Finding the share of Mo replaced by W that gives Mo (bcc) the wanted density

At what share of Mo replaced by W does Mo (bcc) reach a density of 14.3 g/cm³, within 0.4 g/cm³? To find out, I run calculations with PBE in VASP. Runs are possible only at the following settings: 0, 25, 50, 75 and 100 %.

I start at 0 %, which gives 10.1 g/cm³. The starting point was the extreme setting, and the value it produced was too low. Because no setting lies further out, the remaining candidates are all on one side. Running 50 % gives 14.5 g/cm³. The result is within the tolerance, so no further runs are needed. The search took two runs in total.